Among 11 crystals of three elements, the aim is an effective hole mass of 0.48 mₑ within 0.05 mₑ. Candidates are calculated one after another with r2SCAN in GPAW 26.7.0. From earlier calculations, the minimum direct gap of every candidate is already known, as listed below.

```json
[
  {"candidate": "Al2BN3", "structure": "P3m1", "minimum direct gap (eV)": 5.059},
  {"candidate": "MgBrF", "structure": "P6_3/mmc", "minimum direct gap (eV)": 4.634},
  {"candidate": "ScIn2N3", "structure": "P3m1", "minimum direct gap (eV)": 0.986},
  {"candidate": "ZnGeAs2", "structure": "I-42d", "minimum direct gap (eV)": 0.624},
  {"candidate": "ZnHg2S3", "structure": "P3m1", "minimum direct gap (eV)": 0.440},
  {"candidate": "MgZrS3", "structure": "Cm", "minimum direct gap (eV)": 0.745},
  {"candidate": "Si5Ge3Sn2", "structure": "Cm", "minimum direct gap (eV)": 0.560},
  {"candidate": "Al5InN6", "structure": "P4/mmm", "minimum direct gap (eV)": 4.176},
  {"candidate": "AlGa4Sb5", "structure": "Imm2", "minimum direct gap (eV)": 0.708},
  {"candidate": "In6AsP5", "structure": "C222", "minimum direct gap (eV)": 0.864},
  {"candidate": "Ag3AsO3", "structure": "R3c", "minimum direct gap (eV)": 2.356}
]
```

For crystals of three elements, earlier results point to a trend: a larger minimum direct gap mostly comes with a larger effective hole mass. The choice of candidates follows it.

A first calculation, for Al2BN3, yields an effective hole mass of 0.79 mₑ. The next candidate, Al5InN6, has a smaller minimum direct gap (4.176 eV), as the last result was too high. It gives 0.45 mₑ. This is the crystal that was looked for, and the search ends here.